Among 11 crystals of space group R-3m, we seek a longitudinal speed of sound of 5.644 km/s, allowing a deviation of 0.090 km/s. Calculations with r2SCAN in the unnamed plane-wave code proceed one candidate at a time.

The starting point is the mean nearest-neighbour distance of each candidate, which earlier calculations supply as follows.

| candidate | mean nearest-neighbour distance (Å) |
|---|---|
| AlGaAu | 2.61 |
| SiGe4 | 2.42 |
| NaBiSe2 | 2.98 |
| NaSbSe2 | 2.93 |
| ZrSn3S8 | 2.58 |
| Ge2SeS3 | 2.44 |
| Ir3Sn2S2 | 2.46 |
| SrSi2 | 2.72 |
| Ti3AlN4 | 2.07 |
| NaAsSe2 | 2.79 |
| MgSn2P2 | 2.69 |

The choice of the next candidate follows a trend seen in earlier results for crystals of space group R-3m: a larger mean nearest-neighbour distance mostly comes with a lower longitudinal speed of sound.

The first candidate is NaBiSe2, and its longitudinal speed of sound comes out as 3.412 km/s.

Too low a value calls for a smaller mean nearest-neighbour distance. With 2.69 Å, MgSn2P2 fits, and its calculation yields 4.493 km/s.

Drawing a straight line through the two latest results, we expect the target at a mean nearest-neighbour distance of roughly 2.38 Å. SiGe4, with 2.42 Å, lies nearest among the rest. It yields 5.704 km/s.

This is the crystal the search looks for, and the search ends after three runs.